# Searching crystals of three elements for a given maximum zone-centre phonon frequency without LO shift

The candidates are 10 crystals of three elements. The goal is a maximum zone-centre phonon frequency without LO shift of 219 cm⁻¹, within 30 cm⁻¹. Each candidate is calculated separately with PET-MAD-S 1.6 in UPET 0.3.1.

Each candidate has a volume per atom from earlier calculations. These values are collected in the following table.

```
candidate  structure  volume per atom (Å³)
Hf3TiC4       P4/mmm                  12.0
Cs3Tl2Cl5     P4/mmm                  32.4
Ge4Sn7C3         R3m                  22.9
Si2As2O       Cmc2_1                  20.4
Sc5InN6           Cm                  13.5
Cu3AuSn4        C2/m                  19.8
InB5N6            Cm                   7.9
Si10Ge5C          P1                  19.4
HfPb2Se4      I4/mmm                  29.0
Sn3TeS2        P-3m1                  27.1
```

Earlier results cover crystals of three elements. They show that a larger volume per atom mostly comes with a lower maximum zone-centre phonon frequency without LO shift. The workflow uses this to pick candidates. The first candidate is Sc5InN6. Its maximum zone-centre phonon frequency without LO shift comes out as 640 cm⁻¹. This result is too high. The next candidate therefore has a larger volume per atom. It is Ge4Sn7C3, with a volume per atom of 22.9 Å³. Its result is 590 cm⁻¹. The value is too high. HfPb2Se4 is calculated next, because its volume per atom of 29.0 Å³ is larger. The result is 235 cm⁻¹. This crystal is the one that was looked for. The search ends here.